Among 11 crystals of three elements, one is to be found whose minimum direct gap equals 5.253 eV within a tolerance of 0.200 eV. The candidates are calculated one after another, with PBE0 in VASP. The geometries were taken from an earlier relaxation carried out with LDA.

The search is guided by the mean atomic mass, which is known for each candidate and given in the table below.

| candidate | mean atomic mass (u) |
|---|---|
| Ga3SbAs2 (P3m1) | 80.13 |
| ZrGe5N8 (R-3m) | 40.46 |
| NaBrF (I4/mmm) | 40.63 |
| SnPbO3 (P4mm) | 74.78 |
| BaCO3 (R32) | 39.47 |
| YAlO3 (P3m1) | 32.78 |
| Cd3TeS2 (P3m1) | 88.16 |
| Zn3TeS2 (P3m1) | 64.64 |
| CaTiO3 (P4mm) | 27.19 |
| Ge5SnN8 (R-3m) | 42.42 |
| Zn2SeS (P3m1) | 60.45 |

Earlier results for crystals of three elements show a tendency for a higher mean atomic mass to go with a smaller minimum direct gap, and this tendency guides the search.

The first candidate chosen is ZrGe5N8. Its minimum direct gap is calculated as 3.087 eV.

Since the result falls short of the target, the next candidate should have a lower mean atomic mass. CaTiO3 is chosen (27.19 u), and 5.142 eV is obtained.

This crystal meets the target within the tolerance, and no further candidates are examined after two runs.